# On the choice of pressure that gives Cu5Br4F (I4/mmm) a desired lattice parameter a

We ask what pressure brings the lattice parameter a of Cu5Br4F (I4/mmm) to 8.57 Å, allowing a deviation of 0.02 Å. The answer is sought through calculations with GFN1-xTB in tblite 0.8.0. The calculations, however, can be carried out only at the settings 0, 3, 6 and 9 GPa, and the answer must therefore be sought among these values.

At 0 GPa, the starting point, the result is 8.72 Å. It is known that pressure usually shortens the lattice parameters. With the current value too high, this fixes the side on which the search must continue, and the run with 3 GPa returned 8.58 Å. With this value inside the tolerance, the search comes to an end.